We search 13 crystals of space group Immm for a transverse speed of sound of 5.08 km/s, within 0.10 km/s, calculating one candidate at a time with PET-MAD-S 1.6 in UPET.

Earlier calculations provide the mean nearest-neighbour distance for each of the candidates, which we collect in the table below.

| candidate | mean nearest-neighbour distance (Å) |
|---|---|
| Ba3Al2Pb2 | 3.11 |
| AlGa2N3 | 2.06 |
| Cd5Se4S | 2.79 |
| Y3SeS2 | 2.77 |
| ZrTi4N5 | 2.13 |
| Na9Sb2P | 3.03 |
| TiRu3 | 2.54 |
| Cd3Se2S | 2.77 |
| ZrTi2N3 | 2.14 |
| Ta2NbC3 | 2.22 |
| Ti2NbN3 | 2.11 |
| Sc3In2N5 | 2.25 |
| Ta2VC3 | 2.16 |

Since earlier results for crystals of space group Immm show that a larger mean nearest-neighbour distance mostly comes with a lower transverse speed of sound, we choose the next candidate with this in mind.

The first candidate is Ta2VC3, whose transverse speed of sound comes out at 3.66 km/s. That is too low, so the next candidate should have a smaller mean nearest-neighbour distance: Ti2NbN3, with 2.11 Å, which gives 4.51 km/s. As this falls short, the next choice is AlGa2N3, whose mean nearest-neighbour distance of 2.06 Å is smaller, and its result is 5.12 km/s. We have therefore found the crystal in question and can stop here.